Crystals that contain molybdenum: search by shear modulus

Which of the 11 crystals that contain molybdenum has a shear modulus of 55.0 GPa, to within 7.0 GPa? Calculations with PET-OMat-S in UPET 0.3.1 answer this, taking one candidate at a time. For each candidate, the formation energy is available from earlier calculations. The values are these:

```
candidate          formation energy (eV/atom)
CoIrW5Mo (Pmm2)                        0.0638
ZrCr4Mo3N8 (Cm)                       -0.6005
ZrMoCN (P3m1)                         -0.7458
Ni2CuMo (P-6m2)                        0.0965
CrMoC (I-4m2)                          0.0083
TiMo8 (I4/mmm)                        -0.0837
Zr2TiMoB8 (Pmmm)                      -0.8356
Ti3Ni2Mo (P4/mmm)                     -0.3086
TaMo2CN2 (Cm)                         -0.5912
ZrHfWMo3 (R3m)                        -0.1432
ErNbMo4 (F-43m)                        0.0609
```

Among crystals that contain molybdenum, a higher formation energy has in earlier results mostly gone with a lower shear modulus. The choice of candidates follows this rule.

1. The first candidate is TaMo2CN2, with a shear modulus of 217.3 GPa.
2. The result exceeds the target. The next candidate has a higher formation energy: Ni2CuMo (0.0965 eV/atom), giving 46.2 GPa.
3. A straight line through the last two results puts the target at a formation energy of about 0.0611 eV/atom. Of the crystals left, ErNbMo4 comes nearest, with 0.0609 eV/atom, and gives 51.6 GPa.

This is the crystal sought. The search is complete after three runs.